At what pressure does the minimum direct gap of Al6Sb2As3P (P3m1) come to 0.61 eV, within 0.01 eV? The runs below, done with optB88-vdW in CP2K 2026.2, answer this. The structures used here come from an earlier relaxation with PBE, not with the method used for these values. Keep in mind that we can run it at 0, 2, 4 and 6 GPa, and at no other setting.

The first setting tried was 0 GPa, and it gave 0.41 eV. Next comes 2 GPa, with a result of 0.49 eV. The reason for this choice is that the first run, at an end of the available settings, gave a value that was too low, which leaves only one side open. The result moved towards the target but didn't reach it, so I went on to 4 GPa, which gave 0.56 eV. A straight line through the last two runs reaches the target at about 5.4 GPa. The nearest setting available is 6 GPa, which gave 0.61 eV. This result is close enough to 0.61 eV, so no further runs are needed. The search took four runs in total.